We searched for the pressure that brings the lattice parameter a of Ba2ZrTiO6 (Pmm2) to 4.1173 Å within 0.0040 Å, calculating each setting with MACE-MPA-0 in MACE. Calculations are available only at 0, 3, 6 and 9 GPa, so the answer is limited to these settings.

At 0 GPa, the starting point, the result is 4.1635 Å. It is known that pressure usually shortens the lattice parameters. As the value so far is too high, the search turned to 3 GPa, where the result was 4.1382 Å. A straight line through the last two runs reaches the target at about 5.5 GPa. The nearest available setting is 6 GPa, which gives 4.1147 Å. This lies within the tolerance around the target of 4.1173 Å, so the search ends after three runs.